## Search among crystals of four elements for a wanted maximum zone-centre phonon frequency without LO shift

Calculations with MACE-MPA-0 in MACE were run one candidate at a time to find which of 12 crystals of four elements had a maximum zone-centre phonon frequency without LO shift of 669.78 cm⁻¹, within 20.00 cm⁻¹. We started from the bulk modulus of the candidates, which earlier calculations had already provided, as given below.

<table>
<tr><th>candidate</th><th>bulk modulus (GPa)</th></tr>
<tr><td>HfVSn2S8 (C2/m)</td><td>42</td></tr>
<tr><td>YTaCu2Si4 (P4mm)</td><td>128</td></tr>
<tr><td>Fe2Co4SiPb (R-3m)</td><td>173</td></tr>
<tr><td>FeMoBiP (P3m1)</td><td>107</td></tr>
<tr><td>MgHgGe2As4 (I-4)</td><td>52</td></tr>
<tr><td>LaLu2YO6 (P-3m1)</td><td>139</td></tr>
<tr><td>Zn2Co6BN (P4/mmm)</td><td>202</td></tr>
<tr><td>ScTiIr6B (F-43m)</td><td>283</td></tr>
<tr><td>OsMoTe2Se2 (P2/m)</td><td>92</td></tr>
<tr><td>Ca2MgGe2Pb (P-4m2)</td><td>36</td></tr>
<tr><td>ZnSiSbP (I2_12_12_1)</td><td>65</td></tr>
<tr><td>TiMnAsP (P3m1)</td><td>62</td></tr>
</table>

Among crystals of four elements, earlier results indicated that the maximum zone-centre phonon frequency without LO shift was mostly higher where the bulk modulus was higher. The search was guided by this. First, FeMoBiP was calculated, giving a maximum zone-centre phonon frequency without LO shift of 345.89 cm⁻¹. With the result too low, we chose ScTiIr6B, whose bulk modulus of 283 GPa was higher. Its calculation gave 677.93 cm⁻¹. With this result close enough to 669.78 cm⁻¹, the search among the crystals was complete.